The aim here is to find the share of As replaced by Sb at which Al2AsP (R3m) has a lattice parameter c of 19.7853 Å to within 0.0500 Å. We address this with PBEsol in VASP. Runs are available at 0, 25, 50, 75 and 100 % and at no other settings.

Beginning at 25 %, we find 19.5386 Å. This is too low, and a single run does not tell us which way to go, so we made a second run at 75 %. It gives 20.0040 Å. From a straight line through the last pair of results, the target should be reached near 52 %. The nearest setting available to us is 50 %, and it yields 19.7676 Å. With 19.7676 Å at 50 %, the target of 19.7853 Å is met. The search took three runs.